Task: find the biaxial strain in the (001) plane at which the density of SiGeSn2 (P-4m2) reaches 5.13 g/cm³, within 0.01 g/cm³. Calculations with PBEsol in GPAW answer this. Runs are possible only at -1, -0.5, 0, +0.5 and +1 %.

Starting at 0 % gives 5.07 g/cm³. The current value is too low, and stretching a crystal usually lowers its density. The search therefore moves to −0.5 %. The result there is 5.10 g/cm³. A linear estimate from the last two runs puts the target at about −1.00 %. The run at −1 %, the closest setting, gives 5.13 g/cm³. The target is met within the tolerance, which ends the search.